**Using biaxial strain in its plane to adjust the minimum direct gap of Bi2Te2Se (single layer)**

Our task is to find the biaxial strain in its plane that brings the minimum direct gap of Bi2Te2Se (single layer) to 1.17 eV, within 0.01 eV. Each trial is a calculation with PBE, run in VASP. The available settings are limited to 0, +1, +2 and +3 %. Other settings cannot be computed.

Our first run is at +1 %. It yields 1.20 eV. The result is too high, but one point alone does not show the direction. A second run at 0 % gives 1.23 eV.

Following the straight line through the last two runs leads to about +2.0 %. So the next run is at +2 %, which yields 1.17 eV. The result lies within the tolerance, so no further runs are needed.